At which pressure does the mean nearest-neighbour distance of KIn2AgSe4 (I-4) come to 2.713 Å, within a tolerance of 0.004 Å? Calculations with SevenNet-l3i5, carried out in SevenNet 0.13.0, are used to answer this. Runs were possible at 0, 2, 4 and 8 GPa only, and the discussion below is confined to these settings.

At 2 GPa, the initial calculation yields a value of 2.680 Å.

At 0 GPa, the calculation gives 2.714 Å. This setting was selected because the preceding value was too low and because pressure usually brings the atoms closer together. With this result, the target of 2.713 Å is met within the tolerance, and the search concludes after two runs.